The search concerns NbW2 (Fmmm): which thickness of a film with (010) faces gives a surface energy of 2.92 J/m², within 0.01 J/m²? It is carried out with MACE-MPA-0 in MACE 0.3.16. The available settings are limited to 4.5, 6.8, 9.1 and 11.4 Å.

First, 9.1 Å is tried, giving 2.96 J/m². This is too high. With one run, the direction is not yet known, so a second run is made at 4.5 Å, giving 2.76 J/m². A run at 6.8 Å follows, between 4.5 Å and 9.1 Å, whose results enclose the target. It gives 2.92 J/m². With this, the target of 2.92 J/m² is matched within the tolerance. The search ends here.